At which biaxial strain in the (0001) plane does Zn2GeSnO6 (R3) reach a density of 6.658 g/cm³, within 0.020 g/cm³? This is answered with PBE calculations in CP2K 2026.2. Only the settings -4.5, -3, -1.5 and 0 % are available for calculation.

At 0 %, the first run yields 6.321 g/cm³. The search has so far given a value that is too low. We used the fact that stretching a crystal usually lowers its density to choose the next setting. That setting is -3 %. The result is 6.553 g/cm³. A linear estimate gives about -4.4 %. The nearest setting that can be used is -4.5 %. It gives 6.671 g/cm³. This result matches the target of 6.658 g/cm³ within the tolerance. The search ends here, after three runs.